The question here was which of the 10 crystals of four elements reaches a longitudinal speed of sound of 6.5 km/s to within 0.1 km/s. I used PBEsol in VASP and calculated the candidates one after the other. From earlier calculations, I already knew the mean nearest-neighbour distance of each candidate. These values are listed here:

| candidate | structure | mean nearest-neighbour distance (Å) |
|---|---|---|
| Na2AlCoO4 | C2/m | 2.020 |
| TiAlCoCu | P4mm | 2.495 |
| AlGa2As2P | Imm2 | 2.393 |
| B4Sb2AsP | P3m1 | 2.097 |
| Al2In3SbAs4 | Cm | 2.550 |
| AlGaIn4N6 | P3m1 | 2.031 |
| Sc2InBN4 | P2/m | 1.758 |
| CdMoSiO6 | P312 | 1.863 |
| AlGaHgS4 | I-4 | 2.308 |
| AlGa3SbP3 | P3m1 | 2.396 |

Among crystals of four elements, a larger mean nearest-neighbour distance mostly goes with a lower longitudinal speed of sound, according to earlier results. This helped me decide which candidate to try.

I started with CdMoSiO6, which gave 6.2 km/s.

To bring the result up, I went to Sc2InBN4, which has a smaller mean nearest-neighbour distance (1.758 Å). Its result was 6.5 km/s.

This crystal matches the target of 6.5 km/s within the tolerance, which ended my search.